The task is to find the strain along [0001] under uniaxial stress at which YAlO3 (R32) has a minimum direct gap of 4.70 eV, within 0.02 eV. The calculations use SCAN in VASP 6.6.1. The available settings are limited to -3, -2, -1 and 0 %.

The search begins at 0 %, which gives 4.91 eV. The first run used an end setting. Its result is too high. So the remaining candidates all lie on one side. The run at -2 % comes next. It yields 4.70 eV. The result is close enough to the target. No further runs are needed.